I look for the pressure at which the lattice parameter c of Sr2SnPbO6 (P4/mmm) comes to 8.3072 Å, within 0.0060 Å, using SevenNet-l3i5 in SevenNet. Only the settings 0, 2, 4 and 6 GPa can be calculated here.

My first run is at 0 GPa and yields 8.4352 Å.

The last result was too high. Since pressure usually shortens the lattice parameters, the target lies toward 4 GPa, and that run gave 8.3472 Å.

Drawing a straight line through the last two results, I expect the target at about 5.8 GPa. At 6 GPa, the nearest setting, I get 8.3072 Å.

This result is within the tolerance, which ends the search after three runs.